## Looking through crystals of space group P4/mmm for a crystal of the right density

Here the search is over 9 crystals of space group P4/mmm for a density of 7.012 g/cm³, allowing 0.200 g/cm³. The calculations are done one at a time with PBE in VASP 6.6.1. Each candidate's mean atomic mass is known beforehand and shown below.

| candidate | mean atomic mass (u) |
|---|---|
| InAlN2 | 42.5 |
| Ca2NbSbO6 | 39.1 |
| La2LuScO6 | 59.4 |
| BaPd2Bi2 | 153.6 |
| AlAgRe2 | 126.8 |
| CsTi2BiO6 | 53.4 |
| TaCo2Cu | 90.6 |
| Y2InPdSn4 | 109.2 |
| Ag6IClO2 | 84.2 |

For crystals of space group P4/mmm, earlier results show that those with a higher mean atomic mass mostly have a higher density. That helps decide which candidate to try next.

I started with InAlN2, whose density comes out as 6.392 g/cm³. This is too low. Going to a higher mean atomic mass leads to CsTi2BiO6, at 53.4 u, which gives 6.909 g/cm³. With this result the crystal counts as a match for 7.012 g/cm³, and no further candidates need to be checked.